# Status of the search among films with (110) faces for a wanted surface energy

Among 12 films with (110) faces, I am looking for one with a surface energy of 3.36 J/m², within 0.09 J/m². I calculate the surface energy one candidate at a time with LDA in the unnamed code.

The table below gives the mean nearest-neighbour distance of each candidate, as known from earlier calculations.

| candidate | crystal structure | film | mean nearest-neighbour distance (Å) |
|---|---|---|---|
| LaNiSi(110) | I4_1md | 4.4 Å | 2.3601 |
| AlAgTe2(110) | I-42d | 8.8 Å | 2.5973 |
| Ta2Nb4C3(110) | C2/m | 11.9 Å | 2.1198 |
| ThS(110) | rock salt | 10.0 Å | 2.7804 |
| TiAg(110) | P4/nmm | 8.0 Å | 2.7396 |
| WB(110) | I4_1/amd | 4.4 Å | 2.0218 |
| NiPtSi2(110) | Pmc2_1 | 8.8 Å | 2.2782 |
| Co2Ni2Pd(110) | I4mm | 7.1 Å | 2.3643 |
| BN(110) | zinc blende | 15.3 Å | 1.5246 |
| Pt2SiGe(110) | Pmc2_1 | 9.3 Å | 2.4217 |
| NiCu(110) | P4/mmm | 13.8 Å | 2.4145 |
| Fe3CoB2(110) | Fmm2 | 5.3 Å | 2.0186 |

I used a trend from earlier results for films with (110) faces. Those with a larger mean nearest-neighbour distance mostly have a lower surface energy.

The first candidate is NiPtSi2(110), with a surface energy of 1.67 J/m².

Since the result is too low, I moved to BN(110), whose mean nearest-neighbour distance is smaller at 1.5246 Å. The result is 3.48 J/m².

The value is above the target. I therefore chose Fe3CoB2(110), with its larger mean nearest-neighbour distance of 2.0186 Å, and got 3.45 J/m².

With this result, I have found the crystal I was looking for, after three runs.